## Search over pressure for a target minimum direct gap of H4C5 (P2_1/c)

Wanted is the pressure at which the minimum direct gap of H4C5 (P2_1/c) comes to 4.047 eV, give or take 0.007 eV. The answer comes from calculations with HSE06+D3 in VASP. Results can be obtained at 0, 0.5, 1 and 1.5 GPa only.

The first run, at 0 GPa, gives 4.099 eV. At the extreme setting of the first run, the value is too high. This leaves settings on one side only. The search moves to 1 GPa. It gives 4.001 eV. Joined by a straight line, the last two runs reach the target at about 0.53 GPa. So the next run is at 0.5 GPa, the nearest setting available. It gives 4.049 eV. This matches the target of 4.047 eV within the tolerance. The search stops here.